Goal: a minimum direct gap of 3.607 eV for MgSe (rock salt), within 0.020 eV, set by biaxial strain in the (001) plane. All runs are HSE06@PBE calculations in GPAW 26.7.0. Before the calculations, each structure was relaxed with PBEsol. The answer must come from runs at -1.2, 0, +1.2 and +2.4 %, since these are the only settings that can be computed.

At +2.4 %, the result is 3.295 eV. The opening run at the end of the available range fell short of the target. With one side excluded, +1.2 % is tried next. It gives 3.451 eV. The last two runs, joined by a straight line, meet the target at roughly 0.0 %. The next run is at 0 %: 3.611 eV. The target is met within the tolerance, which ends the search.